Searching crystals of three elements for a target minimum direct gap

The goal is a minimum direct gap of 1.1 eV, within 0.2 eV, among 13 crystals of three elements. We calculate candidates one by one with HSE06 in VASP 6.6.1. A relaxation with LDA provides the crystal structures for these calculations. Below, each candidate comes with its known mean atomic mass.

| candidate | mean atomic mass (u) |
|---|---|
| Si2CO6 (C222) | 18.2 |
| ZrPtGe (half-Heusler) | 119.6 |
| Zn2TeSe (P3m1) | 84.3 |
| Cd2TeS (P3m1) | 96.1 |
| Al2BiSb (R3m) | 96.2 |
| ScGaN2 (P3m1) | 35.7 |
| LaScO3 (P3m1) | 46.4 |
| Ga4AsP3 (Amm2) | 55.8 |
| GeSn5N8 (Pm) | 55.6 |
| InAlN2 (P3m1) | 42.5 |
| GaAlN2 (P3m1) | 31.2 |
| ScAlN2 (R-3m) | 25.0 |
| SiPbO4 (Cmmm) | 49.9 |

For crystals of three elements, earlier results link a higher mean atomic mass to a smaller minimum direct gap in most cases, and we pick candidates accordingly.

We begin with GaAlN2 and obtain a minimum direct gap of 4.4 eV. Too high, so we pick Cd2TeS, with a higher mean atomic mass of 96.1 u, and get 1.0 eV. The search therefore ends with this crystal as the one we are looking for.